**Searching crystals of space group Cm that contain phosphorus for a target band gap**

We look for a crystal among 15 crystals of space group Cm that contain phosphorus whose band gap is 1.389 eV, to within 0.060 eV. Each candidate is calculated separately with PBEsol, using SIESTA. All structures come from a preceding relaxation carried out with PBE.

Before the search, the mean atomic mass of each candidate is available. The values are these:

```
candidate   mean atomic mass (u)
Ga3As2P                     65.0
Ga3InP4                     56.0
Al2AsP                      40.0
Al2GaInP4                   45.3
Ga2B3P2N3                   27.6
AlInAsP                     61.9
AlIn5As3P3                  76.6
GaInP2                      61.6
In4As2PN                    81.8
Al3InSb2P2                  62.7
Al6Ga2P7N                   33.3
Al4As2PN                    37.8
AlGa5P6                     46.8
Nb4AsP3                     67.4
In2AsP                      83.9
```

For crystals of space group Cm that contain phosphorus, earlier results indicate that the band gap is mostly smaller when the mean atomic mass is higher. The next candidate is chosen with this in mind.

The first candidate is Ga3As2P. Its band gap comes out as 0.632 eV.

The value falls short of the target. A candidate with a lower mean atomic mass is Al2AsP (40.0 u), and its result is 1.403 eV.

Hence this crystal is the one we set out to find, and the search ends.